### Finding the strain along [100] under uniaxial stress that gives Zr2TiSiO8 (Cmmm) a chosen volume per atom

Runs with PBE in the unnamed code are used to find the strain along [100] under uniaxial stress that brings the volume per atom of Zr2TiSiO8 (Cmmm) to 11.032 Å³, within 0.009 Å³. Calculations are available only at -3, -2, -1 and 0 %.

The first run, at 0 %, gives 11.157 Å³.
The value so far is too high. Since stretching a crystal usually gives it more volume, the next setting is -2 %, which gives 11.032 Å³.
That lies close enough to the target of 11.032 Å³, and the search stops here.